### Finding a crystal with a chosen shear modulus among crystals of the WC type

In this exercise we search among 9 crystals of the WC type for one whose shear modulus is 44.27 GPa within 4.00 GPa. Each candidate is calculated in turn with PBE in GPAW 26.7.0.

Earlier calculations give the formation energy of each candidate, as listed in the table below.

```
candidate  formation energy (eV/atom)
MoP                           −0.6842
YTe                           −1.3112
NbP                           −1.0392
CoRh                           0.0479
ZnCd                           0.0928
MgAl                           0.0403
HfS                           −1.5123
ZrHf                          −0.0019
InP                            0.1521
```

For crystals of the WC type, earlier results indicate that formation energy and shear modulus mostly run against each other. A higher formation energy tends to mean a smaller value of shear modulus, and we let this steer the search.

Beginning with InP, we find 21.61 GPa.

The value lies below the target, so the next candidate should have a lower formation energy. We take ZrHf, with −0.0019 eV/atom, and obtain 46.10 GPa.

We have therefore found the crystal we were looking for, after two runs in total.